The share of Zn replaced by Cu at which the density of CaZn5 (P6/mmm) attains 5.95 g/cm³, within 0.04 g/cm³, was located by means of PET-MAD-S 1.6 calculations in UPET 0.3.1. Runs are available at 0, 40, 60, 80 and 100 % and at no other settings.

The first run was performed at 80 % and gave 6.58 g/cm³. As this exceeds the target and the direction of change was not yet known, we performed a further calculation at 100 %, which yielded 6.72 g/cm³.

The last step moved in the wrong direction, so the next calculation was made on the other side, at 40 %. It gave 6.28 g/cm³. Since the step did not go far enough, the next point was taken beyond it, at 0 %, giving 5.96 g/cm³. The result is within the tolerance, and no further runs were needed. In total the search took four runs.